The share of Mg replaced by Zn at which MgO (rock salt) reaches a target Poisson's ratio

At which share of Mg replaced by Zn does the Poisson's ratio of MgO (rock salt) come to 0.31, within 0.01? I answered this with calculations using PET-OMAD-S in UPET. Only 0, 25, 50, 75 and 100 % can be used as settings.

I started at 0 %, which gives 0.19. The value from the first run, taken at an end of the range, was too low. The settings left to try all lie on the same side of it. Of these, 50 % is next, with a result of 0.26. Drawing a straight line through the two most recent results puts the target at roughly 86 %. The nearest setting I can use is 75 %. It gives 0.29. A straight line through the last two runs reaches the target at about 92 %. The nearest available setting is 100 %, which gives 0.32. This is within the tolerance of the target, so I stopped the search here.